The question is which pressure gives CoPdRu2Si8 (R3m) a lattice parameter c of 41.6196 Å, with a tolerance of 0.0400 Å. Runs with PBEsol in VASP 6.6.1 settle it. We can run the calculation only at 0, 3, 6 and 9 GPa.

At 9 GPa, the starting point, the calculation yields 41.2435 Å. So far the value is too low. Given that pressure usually shortens the lattice parameters, the search turns to 3 GPa, where the calculation yields 41.5533 Å. Still short of the target after a step in the right direction, we go on to 0 GPa and obtain 41.7332 Å. The settings 0 GPa and 3 GPa are neighbours, and the target 41.6196 Å lies between their results, yet neither result falls within the tolerance. The closer of the two is 3 GPa, with 41.5533 Å. A straight line between the two results reaches the target at about 1.9 GPa.

The table below collects the runs just described and keeps the order in which they were carried out.

| pressure (GPa) | c (Å) |
|---|---|
| 9 | 41.2435 |
| 3 | 41.5533 |
| 0 | 41.7332 |